Among 9 crystals that contain selenium, which reaches a band gap of 4.6 eV to within 0.1 eV? VASP calculations with mBJ, one candidate at a time, will tell. Relaxation of the structures had been done earlier, with PBEsol.

The mean atomic mass of each candidate is already known:

| candidate | mean atomic mass (u) |
|---|---|
| GeSb2Te2Se2 (Imm2) | 104.2 |
| ZrSe2 (P2_1/c) | 83.1 |
| Cd3Hg2Se5 (I-4m2) | 113.3 |
| Zn3HgSeS3 (P3m1) | 71.5 |
| Cd4HgSe4S (R3m) | 99.8 |
| Zn4Te2SeS (C2) | 78.5 |
| Na4SeS (P4/mmm) | 33.8 |
| Na2MgSe2 (Ibam) | 45.6 |
| SbSe2 (C2/c) | 93.2 |

Guide for the choice: in earlier results for crystals that contain selenium, the band gap was mostly smaller where the mean atomic mass was higher. Starting with Zn4Te2SeS, the band gap comes out at 2.2 eV. Below the target. Next is Na4SeS, whose mean atomic mass is lower at 33.8 u, with a result of 4.6 eV. It meets the target 4.6 eV, and the search ends with this crystal.